The search covers 12 films that contain nitrogen and looks for a minimum direct gap of 1.59 eV, allowing 0.09 eV. Candidates are calculated singly with PBEsol, using Quantum ESPRESSO 7.5.

Earlier calculations already provide the mean nearest-neighbour distance for every candidate, and these values are collected in the following table.

```
candidate       crystal structure    film  mean nearest-neighbour distance (Å)
AlN(001)                rock salt  14.2 Å                               2.0144
SiGeN2O(001)                 P2_1  19.3 Å                               1.6998
GaAl3N4(11-20)               P3m1   6.3 Å                               1.8335
Al2GaN3(100)               Cmc2_1   4.7 Å                               1.8334
HfNbNO3(100)                 P2_1   9.9 Å                               1.9790
Ti2N2O(010)                    Cc  10.2 Å                               1.8723
MgGeN2(100)                Pna2_1   5.5 Å                               1.8266
Sc5GaN6(010)                 C2/m   9.4 Å                               2.0673
BN(110)               zinc blende  14.0 Å                               1.5337
Ga2PN(100)                 Pmn2_1   5.2 Å                               1.9987
LiSiNO(100)                Pca2_1  13.0 Å                               1.7011
AlGaAsN(11-20)                R3m   5.3 Å                               2.0219
```

In earlier results for films that contain nitrogen, crystals whose mean nearest-neighbour distance is larger mostly have a minimum direct gap that is smaller, which serves as a guide for the selection.

Beginning with SiGeN2O(001), the workflow obtains a minimum direct gap of 3.05 eV.

With the last result too high, HfNbNO3(100) is chosen next for its larger mean nearest-neighbour distance of 1.9790 Å. Its calculation gives 2.57 eV.

Since the result lies above the target, a crystal with a larger mean nearest-neighbour distance is taken next: Sc5GaN6(010), at 2.0673 Å, which gives 1.13 eV.

Following a straight line through the previous two results, the target should lie at a mean nearest-neighbour distance near 2.0391 Å. Of the crystals not yet calculated, AlGaAsN(11-20) (2.0219 Å) is closest, giving 0.51 eV.

The result for AlGaAsN(11-20) moved away from the target, against the rule of thumb, which shows that mean nearest-neighbour distance is not all that matters. The search continues. With the last result too low, Ga2PN(100) is chosen next for its smaller mean nearest-neighbour distance of 1.9987 Å. Its calculation gives 1.56 eV.

Since the result lies within the tolerance around the target of 1.59 eV, this crystal is the one sought, and the search is complete.